I am searching for the biaxial strain in the (010) plane that brings the mean nearest-neighbour distance of Co3PtSi4 (Amm2) to 2.343 Å, within 0.001 Å. Each run is a MACE-MPA-0 calculation in MACE. My runs have to be done at one of 0, +0.5, +1 and +1.5 %.

The first run, at 0 %, gives 2.338 Å.
Result is too low. From physics, stretching a crystal usually moves its atoms apart. Next I ran +0.5 %, and it gave 2.343 Å.
Close enough to 2.343 Å. Search done.